**Searching among crystals that contain germanium for a chosen bulk modulus**

Which of 13 crystals that contain germanium reaches a bulk modulus of 115 GPa, within 5 GPa? To answer this, I computed the bulk modulus of one candidate at a time with PET-OMAD-S in UPET 0.3.1. Earlier calculations provide the mean nearest-neighbour distance for each of the candidates. These values are collected in the table below.

```
candidate         mean nearest-neighbour distance (Å)
Ge2PbC (P-6m2)                                  2.173
Li4Au2GePb (R3m)                                2.643
Ge4SnSe4S (C2/m)                                2.736
Mg2HfGeSe6 (R3)                                 2.602
Ge5Sn7 (Pmm2)                                   2.648
Ge4TeS3 (R-3m)                                  2.716
Ge9Sn (Imm2)                                    2.473
MgZnGe2As4 (I-4)                                2.461
Ge9Pb (Cm)                                      2.481
Ti2WSi3Ge3 (C2)                                 2.575
Ge3PbO8 (Immm)                                  1.916
GeTe (rock salt)                                2.949
GeC7 (P-43m)                                    1.643
```

The choice of candidates was guided by earlier results for crystals that contain germanium, in which a larger mean nearest-neighbour distance was mostly accompanied by a lower bulk modulus. I started the search with Ti2WSi3Ge3, whose bulk modulus came out as 151 GPa. The result lies above the target, which calls for a larger mean nearest-neighbour distance. I took Ge4SnSe4S, at 2.736 Å, and its calculation gave 58 GPa. Drawing a straight line through the two most recent points, I expect the target at a mean nearest-neighbour distance of roughly 2.637 Å. I therefore calculated Li4Au2GePb, whose mean nearest-neighbour distance of 2.643 Å is the closest left, and obtained 60 GPa. The value falls short of the target. I therefore chose a candidate with a smaller mean nearest-neighbour distance, namely Mg2HfGeSe6 (2.602 Å), and obtained 61 GPa. The search did not yield a crystal with the target value of 115 GPa. From the trend in my results and the rule I followed, the mean nearest-neighbour distance of such a crystal should lie between 2.575 Å and 2.602 Å, but no candidate that I have not yet computed falls there. The closest was Ti2WSi3Ge3, with 151 GPa.